## Solving for the share of As replaced by P at which AlGaIn2As4 (Pmm2) reaches a target lattice parameter b

We seek the share of As replaced by P at which AlGaIn2As4 (Pmm2) has a lattice parameter b of 8.408 Å, within 0.020 Å. The calculations use PET-OMat-S in UPET 0.3.1. Only the following settings can be computed: 0, 25, 50, 75 and 100 %.

The search begins at 100 %. This gives 8.084 Å. An extreme setting was tried first. The value there is too low. Only one direction is left open. Setting 50 % is run next. It yields 8.274 Å. Draw a straight line through the last two points. It meets the target near 15 %. At 25 %, the closest setting, we get 8.349 Å. A linear estimate puts the target at about 5 %. The closest setting we can use is 0 %. This yields 8.421 Å. This is within the tolerance. The search ends.